# Finding a wanted effective electron mass among crystals that contain cadmium

Aim: among 13 crystals that contain cadmium, find one with an effective electron mass of 0.773 mₑ, within 0.030 mₑ. Candidates are calculated one by one with PW91 in GPAW 26.7.0. The structures were relaxed beforehand with PBEsol, a different method. The band gap of every candidate is known from earlier calculations and listed below.

| candidate | structure | band gap (eV) |
|---|---|---|
| MgCd7Te2Se2S4 | Pm | 0.4 |
| ZnCdC2O6 | R32 | 3.2 |
| ZnCd2Te3 | Imm2 | 0.8 |
| Zn2Cd2SeS3 | Fmm2 | 1.2 |
| Mg7CdTe2Se2S4 | Pm | 1.6 |
| AlGaCdS4 | I-4 | 2.5 |
| Zn2Cd2SeS3 | Cm | 1.1 |
| Al2CdTe2Se2 | Ama2 | 0.6 |
| ZnCdC2O6 | R-3 | 3.3 |
| Al2CdTe2Se2 | P1 | 0.5 |
| BeCd3Se2S2 | P3m1 | 0.9 |
| Zn2Cd2GeSnO8 | Pmm2 | 0.7 |
| CaZnCd2O4 | Amm2 | 0.6 |

The choice is guided by earlier results for crystals that contain cadmium: a larger band gap has mostly come with a larger effective electron mass.

The first candidate, Al2CdTe2Se2 (P1), gives 0.202 mₑ. Since the result falls short of the target, the next candidate is chosen with a larger band gap. This is ZnCdC2O6 (R32), with a band gap of 3.2 eV, and its calculation yields 0.753 mₑ. ZnCdC2O6 (R32) gives 0.753 mₑ and meets the target, after two runs.